We search for the strain along [0001] under uniaxial stress that brings the band gap of ZnS (P6_3mc) to 1.96 eV, with a tolerance of 0.01 eV. Each run uses PBE in GPAW 26.7.0. Only the settings 0, +1.5, +3 and +4.5 % are available for runs.

We start at 0 % and obtain 2.03 eV. The first result, taken at an end of the range, was too high. This leaves only one direction open. Running with +3 % gives 1.87 eV. The linear estimate from the last two runs is about +1.3 %. We use the closest setting, +1.5 %, and get 1.96 eV. The result lies within the tolerance, and the target of 1.96 eV is met after three runs.